Runs with PBEsol in the unnamed code are to find the share of As replaced by P at which the density of AlGa3SbAs3 (Pmm2) is 4.250 g/cm³, within 0.040 g/cm³. Only 0, 33.3, 66.7 and 100 % are available as settings.

At 33.3 % the result is 4.781 g/cm³. The result is too high. To find the direction, a run at 66.7 % follows: 4.521 g/cm³. Right direction, not far enough. Next 100 %: 4.242 g/cm³. This is within tolerance, and the search ends after three runs. For exactly 4.250 g/cm³, interpolation between runs gives about 99.0 %.